Among 9 crystals that contain tantalum, we look for one with a shear modulus of 221 GPa, within 5 GPa. The shear modulus is calculated for one candidate at a time with PET-OMAD-S in UPET 0.3.1. The starting point is the formation energy of each candidate, which earlier calculations have already supplied:

| candidate | structure | formation energy (eV/atom) |
|---|---|---|
| TaNb2P3 | Fdd2 | -1.0790 |
| TaWSi2Ge2 | Cm | -0.2944 |
| Ta2NbCN2 | P3m1 | -1.0335 |
| ZrHfTa2W2 | Pmma | -0.0546 |
| TaV2N3 | R32 | -1.3655 |
| Ta3Nb3Ge2 | R32 | -0.2799 |
| TaMo | Cmmm | -0.0908 |
| Ta4NbWC2N4 | Imm2 | -0.9058 |
| TaMoSi | Fmmm | -0.4843 |

The choice of candidates is guided by what earlier results show for crystals that contain tantalum: a higher formation energy usually comes with a lower shear modulus.

First in line is Ta3Nb3Ge2, with a result of 71 GPa. To bring the value up toward the target, we take TaV2N3, with a lower formation energy of -1.3655 eV/atom. Its result is 223 GPa. With this, the target of 221 GPa is met within the tolerance, and the search among the crystals is over.